Volume per atom across crystals that contain aluminium

I used PET-OMAD-S in UPET to find which of 12 crystals that contain aluminium reaches a volume per atom of 14.81 Å³. The tolerance was 0.50 Å³, and each run covered one candidate. This table lists the known mean atomic mass of every candidate.

```
candidate,mean atomic mass (u)
TiAl6Mo (P4/mmm),38.2
AlIn4Sb2As3 (R3m),95.5
Y2Al3In3N8 (Cmm2),44.7
HfNbAlC (P-3m1),77.6
Al6Sb2P3N (P3m1),42.7
AlIn3SbAsP2 (Cm),78.8
AlAg3 (I4/mmm),87.6
NbAlC2 (P-6m2),36.0
AlIn3P4 (P-43m),61.9
Al3In3Sb5N (Pm),87.4
YAlN2 (Cm),36.0
AlGaSbP (P222_1),62.4
```

The choice was guided by earlier results for crystals that contain aluminium. In those, a higher mean atomic mass mostly came with a larger volume per atom.

The search began with Al6Sb2P3N. That gives 21.11 Å³.

That is too high. So the next candidate has a lower mean atomic mass: NbAlC2, at 36.0 u. It gives 10.70 Å³.

The last two results, on a straight line, reach the target at a mean atomic mass near 38.6 u. Among the candidates left, TiAl6Mo is nearest with 38.2 u. It comes out at 15.10 Å³.

So this is the crystal that meets 14.81 Å³.